**Finding the pressure that gives AlGaBN3 (P3m1) a chosen mean nearest-neighbour distance**

This section follows a search for the pressure at which the mean nearest-neighbour distance of AlGaBN3 (P3m1) equals 1.726 Å within 0.001 Å, using PET-MAD-S 1.6 in UPET. The calculations can only be run at the following settings: 0, 1.5, 3, 4.5 and 6 GPa.

At 0 GPa, the starting point, the result is 1.732 Å. As pressure usually brings the atoms closer together, and the present value is too high, the search moves towards 1.5 GPa. With this setting we obtain 1.728 Å. That step was not large enough, although the direction was correct. At 3 GPa, further along, the result is 1.725 Å. With this value inside the tolerance, the search is complete after three runs.